One of 9 crystals that contain chlorine is to be identified whose band gap comes to 4.22 eV, within 0.10 eV. The candidates are calculated in turn with G0W0@PBE in VASP. The structures used here are those obtained earlier by relaxation with r2SCAN. The candidates are listed below with their mean atomic mass, which is known beforehand.

```
candidate,mean atomic mass (u)
K2PdCl4 (P4/mmm),46.63
Cs2TeCl6 (Fm-3m),67.35
Li5PS4Cl2 (Amm2),22.07
Rb2PbCl6 (Fm-3m),65.65
Na3ClO (Pm-3m),24.08
Cs2ZrCl6 (Fm-3m),63.30
CsPbBrCl2 (P4/mmm),98.18
K2TiCl6 (Fm-3m),37.64
RbClO3 (R3m),33.78
```

Earlier results for crystals that contain chlorine show that those with a higher mean atomic mass mostly have a smaller band gap. This guides the choice of the next candidate.

Li5PS4Cl2 is calculated first and gives 4.70 eV.

This is too high, so a crystal with a higher mean atomic mass is taken next: Na3ClO, with a mean atomic mass of 24.08 u. It gives 4.16 eV.

With this result the search among the crystals is complete, after two runs.